Identifying, among crystals that contain aluminium, a crystal of given mean nearest-neighbour distance

Among 15 crystals that contain aluminium, one with a mean nearest-neighbour distance of 1.956 Å to within 0.030 Å is sought. Candidates are calculated one after another, using MACE-MPA-0 in MACE 0.3.16.

For each candidate, the mean atomic mass is known in advance. The values are as follows.

| candidate | mean atomic mass (u) |
|---|---|
| Y2Al3GaN6 (Cm) | 34 |
| LaTiAlPbO6 (P4/nmm) | 52 |
| Al3Au (I4/mmm) | 69 |
| AlIn7AsP7 (Pm) | 70 |
| Al3In3Bi2SbAs3 (Cm) | 99 |
| Al2In3As3P2 (R3m) | 69 |
| AlGaCu2Te2Se2 (C2) | 80 |
| Al2CoCu (P3m1) | 44 |
| LaAlAsP (P3m1) | 68 |
| Nb3Al (Pm-3n) | 76 |
| Sc2AlGaCd2O8 (Pm) | 39 |
| Al8SbP7 (R3m) | 35 |
| Al8CoCu2Pt (C222) | 50 |
| Hf3Ti3Al2Ni (Amm2) | 88 |
| Al5GaAs3N3 (P3m1) | 39 |

Among crystals that contain aluminium, a higher mean atomic mass has in earlier results mostly gone with a larger mean nearest-neighbour distance, and the choice is made accordingly.

For the first candidate, LaAlAsP, the mean nearest-neighbour distance comes out as 2.553 Å.

Since the value exceeds the target, the search moves to a lower mean atomic mass and takes Al8SbP7 (35 u). Its result is 2.389 Å.

This is above the target, so a crystal with a lower mean atomic mass is taken next: Y2Al3GaN6, with a mean atomic mass of 34 u. It gives 1.967 Å.

With this result the target of 1.956 Å is met within the tolerance, and the search among the crystals ends here.